The aim was to find the pressure at which the band gap of GaCuSe2 (chalcopyrite) reached 0.19 eV, within 0.01 eV. This was determined by calculations with PBEsol in the unnamed code. The available settings were limited to 0, 0.9, 2.1, 4.5, 9, 15, 22.5 and 30 GPa, and no runs were made at other values.

Starting at 0 GPa, the calculation returned 0.12 eV. At the outermost setting, the first run had returned a value below the target. The search continued on the one remaining side with 2.1 GPa, which gave 0.24 eV. From the last two runs, a linear estimate placed the target at roughly 1.23 GPa. The nearest setting available was 0.9 GPa, which gave 0.17 eV. No setting met the tolerance. The target of 0.19 eV fell between the results for the neighbouring settings 0.9 GPa and 2.1 GPa, yet both missed it. 0.9 GPa came closest, at 0.17 eV. Linear interpolation between the two placed the target at about 1.24 GPa.